At which isotropic strain does the width of the top valence band of CsPbBr3 (cubic perovskite) come to 2.91 eV, within 0.03 eV? Calculations with LDA in the unnamed code answer this. The data set covers -3, -2.4, -1.8, -1.2, -0.6 and 0 % and no intermediate settings.

The first run, at 0 %, gives 2.37 eV. Starting from an end of the range produced a value that was too low, so all remaining candidates lie on one side. Next in line is -1.2 %, with a result of 2.63 eV. A linear estimate from the previous two runs gives about -2.49 %. Next comes -2.4 %, the nearest available setting, with 2.91 eV. This is within the tolerance, so the search ends here.